## The biaxial strain in the (0001) plane at which NaNbO3 (R3m) reaches a target in-plane stress

Using PW91 in SIESTA, we determine the biaxial strain in the (0001) plane at which NaNbO3 (R3m) attains an in-plane stress of 1.850 GPa, to within 0.400 GPa. We compute this quantity only at -1.5, -0.75, +0.75 and +1.5 %.

The first run, at -1.5 %, gives -4.085 GPa. With the current value too low, we turn to +0.75 %, because more stretching needs more tensile stress. This run yields 1.965 GPa. This result lies within the tolerance, and the search ends. An interpolation between the calculated points reaches 1.850 GPa exactly at about +0.707 %.